To find which of 13 crystals of space group P-43m that contain sulfur reaches a density of 4.002 g/cm³ within 0.200 g/cm³, we ran MACE-MPA-0 calculations in MACE, one candidate at a time.

Each candidate's mean atomic mass was available before the search:

| candidate | mean atomic mass (u) |
|---|---|
| Li4InAg3S4 | 50 |
| Ag4SO | 80 |
| Au4SO | 139 |
| TaCu3S4 | 62 |
| Cu3SbS4 | 55 |
| KLi4Ag3S4 | 43 |
| K4SeS4 | 40 |
| Cd4SeS3 | 78 |
| CdHg3S4 | 105 |
| Na3TaS4 | 47 |
| Li3NbS4 | 30 |
| Zn4SeS3 | 55 |
| Zn4S3O | 47 |

For crystals of space group P-43m that contain sulfur, earlier results indicated that the density is mostly higher where the mean atomic mass is higher. The choice was guided by this. A first calculation for TaCu3S4 gave 4.845 g/cm³. Since the result was too high, we chose Li4InAg3S4, with a lower mean atomic mass (50 u). Its result was 4.104 g/cm³. It was within the tolerance, so this crystal was the one sought and the search stopped.